The density of AlSb (wurtzite) is to be brought to 4.06 g/cm³, with a tolerance of 0.01 g/cm³, by varying the biaxial strain in the (11-20) plane. All values are obtained from PET-OMat-S calculations in UPET. It is assumed that runs are possible at -0.5, 0, +0.5 and +1 % and at no other settings.

At 0 %, the calculation yields 4.09 g/cm³. The next setting is fixed by the observation that stretching a crystal usually lowers its density. As the present value is too high, the run is made at +1 %. It gives 4.03 g/cm³. A straight line through the last two runs reaches the target at about +0.50 %. The nearest available setting is +0.5 %, which gives 4.06 g/cm³. This is within the tolerance, and the search is ended.